**Looking among crystals that contain magnesium for a given band gap**

I look among 10 crystals that contain magnesium for one with a band gap of 2.369 eV, to within 0.200 eV. Each candidate is calculated in turn with LDA in SIESTA.

Table of mean nearest-neighbour distance for the candidates, taken from earlier calculations:

| candidate | structure | mean nearest-neighbour distance (Å) |
|---|---|---|
| Mg4HfSiO8 | F-43m | 1.8603 |
| Mg2ZnCdS4 | Pm | 2.3885 |
| MgSnTeSe | P-6m2 | 2.7014 |
| MgPbI2O2 | Pmm2 | 2.4144 |
| Mg3TeSeS | P3m1 | 2.5416 |
| Mg3Sb2 | Pn-3m | 2.8407 |
| MgZn3O4 | Cm | 1.9458 |
| Mg2CdPbF8 | I4/mmm | 2.2206 |
| Mg3In | Cu3Au type | 3.1154 |
| Mg2GaIn2Hg | Pm | 2.8772 |

In earlier results for crystals that contain magnesium, mean nearest-neighbour distances and band gaps mostly move in opposite directions, a larger mean nearest-neighbour distance with a smaller band gap. That guides which candidate I try.

Run 1 is Mg2GaIn2Hg, giving 0.000 eV. Too low. I switch to a smaller mean nearest-neighbour distance, choosing Mg2CdPbF8 at 2.2206 Å: 3.766 eV. Taking the last two results as a straight line, the target lies at a mean nearest-neighbour distance near 2.4642 Å, so I calculate MgPbI2O2 (2.4144 Å) next: 0.000 eV. The linear estimate from the last two results is a mean nearest-neighbour distance of roughly 2.2925 Å. The closest remaining candidate is Mg2ZnCdS4, at 2.3885 Å. Result: 2.372 eV. This is the crystal sought. Search finished after four runs.